# Search over pressure for a target density of Mg2SiSnN4 (C2)

The aim is to find the pressure at which Mg2SiSnN4 (C2) has a density of 4.680 g/cm³, within 0.020 g/cm³. Each run is an r2SCAN calculation in VASP. Only the settings 0, 4, 8, 12 and 16 GPa are available for runs.

Starting at 0 GPa gives 4.296 g/cm³. Value too low. The correction follows from the fact that pressure raises the density, so 4 GPa is run next and gives 4.400 g/cm³.

The last two results, joined by a straight line, reach the target at about 14.8 GPa. At 16 GPa, the nearest available setting, the result is 4.675 g/cm³. That meets the target of 4.680 g/cm³. Search complete.